### TiMo (Cmmm): mean nearest-neighbour distance as a function of biaxial strain in the (001) plane

The aim was to find the biaxial strain in the (001) plane at which the mean nearest-neighbour distance of TiMo (Cmmm) reached 2.652 Å, within 0.001 Å. This was determined by calculations with PET-OMat-S in UPET 0.3.1. No settings other than -1, -0.5, 0, +0.5 and +1 % could be used for the runs.

At 0 %, the initial calculation yielded 2.662 Å. This was higher than the target. A single result did not show in which direction to move, so the calculation was repeated at -0.5 %, which gave 2.668 Å. A straight line through the last two results reached the target at about +0.83 %. The nearest available setting was +1 %, which gave 2.652 Å. The value was within the tolerance, so the search concluded after three runs.